### Finding the biaxial strain in the (001) plane that gives La3NbO7 (Cmcm) the wanted mean nearest-neighbour distance

This search looks for the biaxial strain in the (001) plane at which the mean nearest-neighbour distance of La3NbO7 (Cmcm) equals 2.1934 Å, with a tolerance of 0.0010 Å. The calculations are done with PET-OMat-S+D3(BJ) in UPET. Results can be obtained at 0, +1, +2 and +3 %, but not at intermediate settings.

At 0 %, the starting point, the result is 2.1691 Å. The value so far is too low. Since stretching a crystal usually moves its atoms apart, the next setting is +2 %. It gives 2.1853 Å. By a linear estimate from the two most recent runs, the target lies at about +3.0 %. At +3 %, the nearest available setting, the result is 2.1937 Å. With the target at 2.1934 Å, the result falls within the tolerance. The search therefore stops.